### Identification of a crystal with a target elastic constant C11 among crystals that contain zirconium

For a set of 14 crystals that contain zirconium, a candidate with an elastic constant C11 of 283 GPa, within 10 GPa, was sought. The calculations were performed with UPET and PET-OMat-S, one candidate at a time. The volume per atom of each candidate, as known from earlier calculations, is listed in the following table.

| candidate | structure | volume per atom (Å³) |
|---|---|---|
| ZrTa2N3 | P-6 | 12.1 |
| CaZrPd6B | P4mm | 16.1 |
| ZrRu3 | Cu3Au type | 15.5 |
| ScZrPd4 | F-43m | 17.5 |
| ZrPdSi2 | P4/mmm | 15.9 |
| Zr3Ti2Al | R32 | 20.1 |
| K2ZrWO6 | P4/mmm | 13.8 |
| ZrHfO4 | I-4m2 | 14.4 |
| ZrHgIr4 | F-43m | 17.1 |
| Zr2HfAl | Heusler | 21.0 |
| ZrPtGe | half-Heusler | 19.9 |
| ZrTaCoSi2 | I-4m2 | 15.8 |
| Zr2Hf2CN3 | R3m | 12.1 |
| ZrSe | NiAs type | 20.0 |

The choice of the next candidate was based on earlier results for crystals that contain zirconium, according to which a larger volume per atom is mostly accompanied by a lower elastic constant C11.

1. The search was started with ZrPtGe, giving 197 GPa.
2. The result lay below the target. Accordingly, a candidate with a smaller volume per atom was selected, namely ScZrPd4 (17.5 Å³), which gave 200 GPa.
3. Since the value fell short of the target, ZrRu3, with a smaller volume per atom of 15.5 Å³, was calculated next, yielding 289 GPa.

Agreement within the tolerance was thereby obtained, and the search among the crystals was ended after three runs.